# TiN (rock salt): the strain along [001] under uniaxial stress required for a given Fermi velocity

The strain along [001] under uniaxial stress at which the Fermi velocity of TiN (rock salt) reaches 7.369 ×10⁵ m/s, within 0.020 ×10⁵ m/s, was determined by calculations with PBEsol in Quantum ESPRESSO 7.5. No runs can be made at settings other than -3, -1.5, 0, +1.5 and +3 %.

The first run, at +1.5 %, gave 7.261 ×10⁵ m/s.

Too low a value was obtained, and one run does not show which way to go. A second run at -1.5 % gave 7.430 ×10⁵ m/s.

By a linear estimate through the last two runs, about -0.4 % would be needed. At 0 %, the nearest setting available, 7.371 ×10⁵ m/s was obtained.

With this result the target of 7.369 ×10⁵ m/s is reached within the tolerance, and the search was ended after three runs.

All runs described above are listed below in the order in which they were made.

```
strain (%),mean Fermi velocity (×10⁵ m/s)
1.5,7.261
-1.5,7.430
0,7.371
```